### Matching a wanted lattice parameter a within crystals of the CsCl type

The search covers 11 crystals of the CsCl type. Target: a lattice parameter a of 3.1928 Å, within 0.0300 Å. Each candidate is calculated in turn, with revPBE in VASP 6.6.1. For every candidate, the mean atomic mass is already known:

```
candidate  mean atomic mass (u)
ZnCu                      64.46
HoSe                     121.95
PbSe                     143.09
LiHg                     103.77
TiAl                      37.42
BiS                      120.52
AlP                       28.98
TiNi                      53.28
AlNi                      42.84
AlRu                      64.03
AgCl                      71.66
```

Earlier results cover crystals of the CsCl type. In these, the lattice parameter a is mostly larger where the mean atomic mass is higher. The search uses this as a guide.

AgCl is calculated first. It gives 3.4921 Å.

The result is too high. Next is AlP, with a lower mean atomic mass (28.98 u). It gives 3.1291 Å.

Linear estimate for the mean atomic mass: about 36.47 u. Nearest remaining candidate: TiAl, at 37.42 u. Result: 3.2051 Å.

This crystal meets the target of 3.1928 Å. The search stops.